### Screening crystals of four elements for a target maximum zone-centre phonon frequency without LO shift

Calculations with PET-OMat-S, performed in UPET for one candidate at a time, are used to find which of 13 crystals of four elements has a maximum zone-centre phonon frequency without LO shift of 405.4 cm⁻¹ to within 20.0 cm⁻¹.

Earlier calculations provide the volume per atom for every candidate, as given in the following table.

| candidate | volume per atom (Å³) |
|---|---|
| ZrTi3MoN5 (R3m) | 10.2 |
| HfTi3NbN5 (I4mm) | 10.4 |
| CaLi4MgSi2 (R3m) | 18.9 |
| Cd4HgTe4Se (R3m) | 35.1 |
| BiSbTe2Se (Imm2) | 32.1 |
| Co2Ni2Si7Ge (Fmm2) | 13.3 |
| TiNbRuN3 (P3m1) | 10.2 |
| NbCu3Se3S (R3m) | 22.5 |
| FeCuAuPt (Pmm2) | 14.5 |
| Ga3Ge2BiS8 (C222) | 20.8 |
| Si3Ge2PbC2 (P3m1) | 18.1 |
| NaVH3O (P-1) | 10.9 |
| CoNiSiGe (Pmc2_1) | 12.7 |

In earlier results for crystals of four elements, the crystals with a larger volume per atom mostly have a lower maximum zone-centre phonon frequency without LO shift. The search makes use of this. The first calculation, for Ga3Ge2BiS8, gives 331.9 cm⁻¹. As the result falls short of the target, the next candidate should have a smaller volume per atom. CaLi4MgSi2, at 18.9 Å³, is chosen and yields 409.3 cm⁻¹. This crystal therefore meets the target of 405.4 cm⁻¹, and the search concludes after two runs.